Using VASP with SCAN, runs for BaSrHf2O6 (P4/mmm) at different values of strain along [001] under uniaxial stress are made until the uniaxial stress comes within 0.3 GPa of 1.7 GPa. Available settings for the runs: -1, -0.5, +0.5 and +1 %, and no others.

The search starts at +1 %, which gives 3.2 GPa. Result too high at this point. It is known that more stretching needs more tensile stress. Following that, -0.5 % was tried and gave -1.7 GPa. From the last two runs, a linear estimate gives roughly +0.54 %. The closest setting that can be run is +0.5 %, and it yields 1.6 GPa. That is within tolerance, so the search stops here.